**Control of mean nearest-neighbour distance in GaBPN (P3m1) by biaxial strain in the (0001) plane**

At which biaxial strain in the (0001) plane does the mean nearest-neighbour distance of GaBPN (P3m1) reach 1.7619 Å, within 0.0020 Å? This is answered by calculations with PBEsol in Quantum ESPRESSO. The admissible settings are -3, -1.5, 0, +1.5 and +3 %, and no values between them are computed.

We begin at +1.5 %, which yields 1.7849 Å.

The value so far is too high. Since stretching a crystal usually moves its atoms apart, the next setting is −1.5 %, which gives 1.7611 Å.

This meets the target of 1.7619 Å within the tolerance. The search is complete.